**Setting the Fermi velocity of HfRu (CsCl type) by varying the strain along [111] under uniaxial stress**

We determine the strain along [111] under uniaxial stress at which HfRu (CsCl type) has a Fermi velocity of 6.938 ×10⁵ m/s. The tolerance is 0.010 ×10⁵ m/s. Calculations use PBEsol as implemented in VASP. Calculations are available only at -1.5, 0, +1.5 and +3 %.

We start at 0 %. This gives 7.219 ×10⁵ m/s. This is above the target. We probe a second setting, +1.5 %, to find the trend. The result is 7.099 ×10⁵ m/s. Fitting a straight line to the last two points gives roughly +3.5 %. The nearest setting we can use is +3 %. It returns 6.940 ×10⁵ m/s. It matches 6.938 ×10⁵ m/s within the tolerance. The search ends after three runs.